### Screening crystals of space group R3m for a given minimum direct gap

Among 12 crystals of space group R3m, one with a minimum direct gap of 1.15 eV within 0.09 eV is sought. Each candidate is calculated separately using GLLB-SC in GPAW 26.7.0. Before the calculations, the structures were relaxed using r2SCAN. The mean atomic mass of each candidate is already known and is listed below.

| candidate | mean atomic mass (u) |
|---|---|
| AlInP2 | 51 |
| ZrHfPb2O6 | 78 |
| SrSbH | 70 |
| MgPbTeSe | 110 |
| SrPH | 40 |
| Tl3BiSe3 | 151 |
| Zn2TeSe | 84 |
| SrAsH | 55 |
| MgHgTe2 | 120 |
| MgHgTeSe | 108 |
| Ge2SnN4 | 46 |
| GaBAs2 | 58 |

Among crystals of space group R3m, a higher mean atomic mass has mostly gone together with a smaller minimum direct gap in earlier results, and the choice was made accordingly.

For the first candidate, SrPH, the result is 3.01 eV.

Because the result is too high, Zn2TeSe is calculated next, as its mean atomic mass of 84 u is higher. It gives 1.12 eV.

This is the crystal being searched for, and the search ends after two runs.